At which biaxial strain in the (0001) plane does NbMoSe4 (P-6m2) reach a mean nearest-neighbour distance of 2.568 Å, within 0.001 Å? I worked this out with PBE+D3(BJ) calculations in VASP 6.6.1. The setup allows runs at -1.6, -0.8, 0, +0.8 and +1.6 %, but not at any other setting.

First I tried 0 % and got 2.561 Å.

With the current value too low, and given that stretching a crystal usually moves its atoms apart, the sensible next step was +1.6 %. It produced 2.572 Å.

A linear estimate from the last two runs gives about +1.02 %. Running at +0.8 %, the nearest setting available, gave 2.566 Å.

Neither of the adjacent settings +0.8 % and +1.6 % gets within the tolerance, although 2.568 Å lies between what they give. The best of them is +0.8 %, with 2.566 Å. By linear interpolation the target would be reached at about +1.07 %, which is not one of the available settings.